I have 10 crystals of two elements to choose from, and I want one with a volume per atom of 10.6 Å³ within 0.7 Å³. I compute the volume per atom for one candidate at a time, with PBEsol+D4 in the unnamed plane-wave code. The following table lists the known mean atomic mass for each candidate.

```
candidate    structure  mean atomic mass (u)
CdO          rock salt                 64.20
CdS        zinc blende                 72.23
PdTe2        CdI2 type                120.54
CdS          rock salt                 72.23
CoO          rock salt                 37.47
SbAs               R3m                 98.34
LaBi         rock salt                173.94
NaBi            P4/mmm                115.98
AlN           wurtzite                 20.49
ZnSe       zinc blende                 72.18
```

For crystals of two elements, the volume per atom is mostly larger where the mean atomic mass is higher, according to earlier results. This guided my choice. The first calculation, for SbAs, gives 24.2 Å³. Since the result is too high, I moved to AlN, whose mean atomic mass is lower at 20.49 u. The result is 10.3 Å³. This is the crystal I was looking for, so the search ends after two runs.